Finding the share of Cs replaced by K that gives CsCl (CsCl type) a wanted Debye temperature

I ask at which share of Cs replaced by K the Debye temperature of CsCl (CsCl type) reaches 187 K, within 5 K, and answer it with LDA calculations in VASP. I can only run calculations at the following settings: 0, 25, 50, 75 and 100 %.

I start at 50 % and obtain 221 K. The value is above the target. A single run does not tell me the direction, so I try 25 % next and get 202 K. A linear estimate from the last two runs puts the target near 5 %. I run at 0 %, the closest available setting, and get 188 K. This is within the tolerance, so I stop here.